Which pressure brings the volume per atom of Ti2ZnSn (Pmmm) to 17.24 Å³, within 0.04 Å³? PET-OMat-S calculations in UPET 0.3.1 are made at several settings to find out. Runs are available only at 0, 1.5, 3, 4.5 and 6 GPa.

At 4.5 GPa, the first result is 16.79 Å³.

It is known that pressure lowers the volume per atom. The value so far being too low, 1.5 GPa was chosen next and gave 17.24 Å³. This is within the tolerance. The search ends after two runs.